The question is which of 10 crystals that contain ruthenium has a formation energy of -0.5653 eV/atom, within 0.0300 eV/atom. I calculated the formation energy with TM in VASP, one candidate at a time.

These are the candidates, along with their mean atomic mass, which is already known:

```
candidate           mean atomic mass (u)
TaRu3 (Cu3Au type)                   121
Al3GaRu2 (C2)                         59
Sr2TiRuO6 (Fm-3m)                     42
IrRu (C2/m)                          147
IrRuWMo (Pmmm)                       143
Al2Ru (Fddd)                          52
Al5Ru (I4/mcm)                        39
AlGa3Ru2 (C2)                         73
Fe2RuSn (F-43m)                       83
AlGaRu (Fdd2)                         66
```

Looking at earlier results for crystals that contain ruthenium, those with a higher mean atomic mass tend to have a higher formation energy. I used that to pick candidates. IrRuWMo comes first, at -0.1258 eV/atom. Too high. Moving to a lower mean atomic mass, the next candidate is TaRu3 (121 u), which gives -0.1787 eV/atom. That's above the target. Next is AlGa3Ru2, whose mean atomic mass is lower at 73 u, and it gives -0.5745 eV/atom. This crystal fits -0.5653 eV/atom, which means the search is over after three runs.